We want the pressure at which Zn2SeS (P3m1) has a minimum direct gap of 1.480 eV, give or take 0.005 eV. The runs below use WC in FLEUR. The crystal structures were relaxed beforehand with PBEsol, not with the method used for these values. For this one, runs can be done at 0, 0.5, 1, 1.5 and 2 GPa and nowhere in between.

A first calculation at 0 GPa comes out at 1.429 eV. The first run already used the setting at the end of the range, and the value came out too low. That leaves only the settings on one side to try, so the next run was 1 GPa. It gave 1.479 eV. That meets the target within the tolerance, and the search ends here.